**Tuning the band gap of BN (P6_3/mmc) by strain along [0001] under uniaxial stress**

Task: find the strain along [0001] under uniaxial stress at which the band gap of BN (P6_3/mmc) reaches 6.24 eV, within 0.01 eV. Calculations with GLLB-SC in GPAW answer this. The calculations used structures previously relaxed with rev-vdW-DF2. Calculations can be set up at -2.4, -1.6, -0.8 and 0 % and at no other settings.

At 0 %, the result is 6.35 eV. The first run already used a setting at the end of the range, and its value came out too high. That leaves only the settings on one side of it, so the next run uses -0.8 %. It gives 6.29 eV.

The last two runs, joined by a straight line, meet the target at roughly -1.47 %. The next run is at -1.6 %: 6.23 eV. This meets the target: -1.6 % gives 6.23 eV, after three runs.